The target here is a volume per atom of 28.42 Å³ for Cd2TeS (R3m), accepted within 0.04 Å³. Runs at different values of the pressure are calculated with PBEsol in VASP 6.6.1 until one meets it. The set of settings for which runs can be carried out is fixed to 0, 0.5, 1 and 1.5 GPa.

The first run, at 0.5 GPa, gives 28.98 Å³.

A result that is too high can be corrected with a known relation, namely that pressure lowers the volume per atom. Following it, the search continues at 1.5 GPa, which gives 28.44 Å³.

The search is complete after two runs, because this value is within the tolerance.